I searched for the biaxial strain in the (11-20) plane at which the calculated volume per atom of AlGaO3 (R3m) equals 10.003 Å³ within 0.020 Å³. All runs used MACE-MPA-0 in MACE 0.3.16. Only a fixed set of settings could be run, namely -1.6, -0.8, 0, +0.8 and +1.6 %.

The starting point was 0 %, where the value came out as 9.813 Å³. It is known that stretching a crystal usually gives it more volume. Because the current value was too low, this pointed to +0.8 % as the next setting, and the run there gave 9.903 Å³. A straight line through the last two runs reaches the target at about +1.69 %. The nearest available setting is +1.6 %, and it gave 9.998 Å³. Since this value lies within the tolerance, no further runs were needed, and the search took three runs in total.

The complete sequence of runs is given below.

| strain (%) | volume per atom (Å³) |
|---|---|
| 0 | 9.813 |
| 0.8 | 9.903 |
| 1.6 | 9.998 |